### Finding a crystal with a set minimum direct gap among films that contain lead

The task was to find, among 11 films that contain lead, one whose minimum direct gap was 2.64 eV within 0.10 eV. Candidates were calculated one at a time with PBEsol in Quantum ESPRESSO. Values of mean nearest-neighbour distance for all candidates were already available from earlier calculations:

```
candidate          crystal structure    film  mean nearest-neighbour distance (Å)
MoPbO4(001)                   I4_1/a  12.0 Å                                 1.89
SnPb4Te3S2(11-20)               R-3m   8.8 Å                                 2.86
PbSO3(001)                      Pnma  10.2 Å                                 1.74
Pb2TeSe(010)                  Pmc2_1   7.5 Å                                 2.90
MgPbSeS(11-20)                   R3m   4.0 Å                                 2.52
PbCl2(010)                      Pnma   4.5 Å                                 2.77
ZnPbPN(11-20)                   P3m1   3.8 Å                                 2.06
Pb4TeSeS2(100)                  C2/m  21.1 Å                                 2.88
Li2MgPb(0001)               P6_3/mmc   4.3 Å                                 2.77
ZrTiPb2O6(010)                  Amm2   8.0 Å                                 2.01
Pb2SeS(11-20)                   R-3m   4.2 Å                                 2.72
```

We relied on a trend seen earlier for films that contain lead, where those with a larger mean nearest-neighbour distance mostly had a smaller minimum direct gap.

For the first candidate, ZnPbPN(11-20), the minimum direct gap came out as 0.59 eV. To bring the value up, we picked PbSO3(001), with a smaller mean nearest-neighbour distance of 1.74 Å, and obtained 3.50 eV. The linear estimate pointed to a mean nearest-neighbour distance of about 1.83 Å. Among the remaining candidates, MoPbO4(001) was nearest with 1.89 Å, and it gave 2.60 eV. It met the target of 2.64 eV, so no further crystals were examined.